Search over 12 crystals that contain cadmium for an effective hole mass of 0.860 mₑ, within 0.090 mₑ. Method: PBE. Program: the unnamed code. One candidate per run.

Earlier calculations give the minimum direct gap of each candidate:

| candidate | minimum direct gap (eV) |
|---|---|
| ZnCd4Se5 (Imm2) | 0.55 |
| Li2CdSiSe4 (I-4) | 2.40 |
| Ca2CdHgS4 (P3m1) | 0.88 |
| MgZn3Cd2O6 (C2) | 0.56 |
| MgZn3Cd2O6 (P31m) | 0.69 |
| Cd7HgSe2S6 (Cm) | 0.62 |
| CdRh2O4 (spinel) | 0.79 |
| ZnCd2Te3 (Imm2) | 0.67 |
| ZnCdSn2O6 (R3) | 1.22 |
| ZnCdSe2 (P3m1) | 0.61 |
| ZnCd4Te5 (Imm2) | 0.63 |
| Sc2Zn2CdO6 (R3m) | 1.29 |

For crystals that contain cadmium, minimum direct gap and effective hole mass mostly rise together: a larger minimum direct gap, a larger effective hole mass. This guides which candidate comes next.

The first candidate is Ca2CdHgS4. Its effective hole mass is 0.370 mₑ. The result is below the target. Sc2Zn2CdO6 has a larger minimum direct gap (1.29 eV) and is tried next. It gives 0.888 mₑ. This is the one that was looked for, with the target of 0.860 mₑ met.